We next determine the volume per atom that gives Ga (bcc) a pressure of -2.6 GPa, within 0.3 GPa, through a series of BLYP calculations in VASP. Runs are available at 20.17, 21.047, 21.923, 22.8, 23.677 and 24.554 Å³ and at no other settings.

Our first calculation was done at 20.17 Å³. It yields 3.0 GPa. The value so far is too high. Since a smaller volume means a higher pressure, the next run moved to 21.047 Å³, which gave 1.4 GPa. We are closer now but not there yet, so we went on to 21.923 Å³ and found 0.1 GPa. The linear estimate based on the last two runs is about 23.74 Å³. Running at 23.677 Å³, the nearest setting on offer, gives -1.8 GPa. A straight line through the last two runs reaches the target at about 24.42 Å³. The nearest available setting is 24.554 Å³, which gives -2.5 GPa. This is within the tolerance of the target value, so the search ends here after five runs.